Selecting one of the crystals of space group P4/mbm by its density

The aim is to find, among 17 crystals of space group P4/mbm, one with a density of 11.03 g/cm³ ± 0.40 g/cm³. Candidates are calculated one by one with r2SCAN in VASP.

The candidates and their known mean atomic mass are listed here.

\begin{tabular}{lr}
\hline
candidate & mean atomic mass (u) \\
\hline
Sc2Ag2Sn & 85 \\
Lu2InNi2 & 116 \\
FeGePb & 112 \\
Sc2Ni2Sn & 65 \\
LiY2Si2 & 48 \\
K3SiF7 & 25 \\
KSrCl3 & 47 \\
LiLa2Rh2 & 98 \\
Lu2Pd2Sn & 136 \\
Sr2HfSnO6 & 57 \\
CoRe2B2 & 91 \\
Sr2TiSnO6 & 44 \\
Rb3SiH7 & 27 \\
Ca2Au2Pb & 136 \\
Sr2ZrSnO6 & 48 \\
Ta3Ga2 & 136 \\
Lu2InPd2 & 136 \\
\hline
\end{tabular}

The choice is guided by earlier results for crystals of space group P4/mbm. In these, the density is mostly higher where the mean atomic mass is higher. K3SiF7 is calculated first. The density is 2.89 g/cm³. The result falls short of the target. We move to FeGePb, with a higher mean atomic mass of 112 u, and get 9.80 g/cm³. To bring the value up, a crystal with a higher mean atomic mass is chosen. This is Lu2Pd2Sn (136 u), which gives 10.84 g/cm³. That is within the tolerance, so this crystal is the one sought. The search took three runs.